Calculations with PBEsol in VASP were used to establish at which strain along [0001] under uniaxial stress the mean nearest-neighbour distance of W3Mo5N8 (P-6m2) comes to 2.145 Å, with a tolerance of 0.001 Å. Of all conceivable settings, runs are possible only at -0.75, 0, +0.75 and +1.5 %.

The first run, at 0 %, gave 2.149 Å. Because stretching a crystal usually moves its atoms apart, a result that is too high indicates on which side the next setting lies. -0.75 % was therefore run, giving 2.145 Å. The required value of 2.145 Å is reproduced within the tolerance. No further settings were tried.